**Choosing share of Ge replaced by Si to set the transverse speed of sound of Mg2Ge (antifluorite)**

I search for the share of Ge replaced by Si that brings the transverse speed of sound of Mg2Ge (antifluorite) to 3.5 km/s ± 0.1 km/s, calculating with PET-OMat-S in UPET 0.3.1. Runs are available at 0, 25, 50, 75 and 100 % and at no other settings.

Starting at 50 %, I get 4.1 km/s.

This is too high. A single run does not tell me the direction, so I add a run at 0 % and get 3.5 km/s.

It matches the target of 3.5 km/s within the tolerance. Search complete.